For HfSeS (P3m1), at which number of layers does the minimum direct gap come to 2.36 eV within 0.01 eV? This is settled by HSE06 calculations in VASP. These runs used structures relaxed previously with PBE+D3(BJ). For reference, the available settings are 1, 2, 3 and 4 layers, and no others.

We begin at 1 layer, which gives 2.42 eV.
Value too high on the first run, at the limit of the range. With only one side left to try, 3 layers is the obvious next step. It returns 2.33 eV.
The target lies between the results at 1 layer and 3 layers, so the next run is at 2 layers, between the two. It gives 2.36 eV.
That is within the tolerance of the target, so the search stops here after three runs.